## Search over strain along [1-100] under uniaxial stress for a target volume per atom in GaAlP2 (P3m1)

The target is a volume per atom of 20.426 Å³ ± 0.020 Å³ for GaAlP2 (P3m1). The strain along [1-100] under uniaxial stress is varied, and each setting is evaluated with r2SCAN in the unnamed plane-wave code. Only the settings -1, 0, +1 and +2 % can be used for the runs.

An initial calculation at +1 % resulted in 20.538 Å³. It is known that stretching a crystal usually gives it more volume. Because the current value is too high, -1 % was chosen next, and it yielded 20.314 Å³.

A linear estimate from the last two results places the target near 0.0 %. The closest available setting is 0 %, which gave 20.426 Å³. This is within the tolerance of the target, and the search was ended after three runs.